Which pressure gives Sc3Co2Si3 (Cmcm) a density of 4.959 g/cm³? We accept results within 0.020 g/cm³. The calculations use UPET with PET-OMAD-S. We can only run the calculation at 0, 2.5, 5 and 10 GPa. No other settings are available.

The first setting is 5 GPa. It gives 4.796 g/cm³.

The last run gives a value that is too low. The next setting follows from the fact that pressure raises the density. It is 10 GPa, and it gives 4.954 g/cm³.

The value matches 4.959 g/cm³ within the tolerance, and no further run is needed.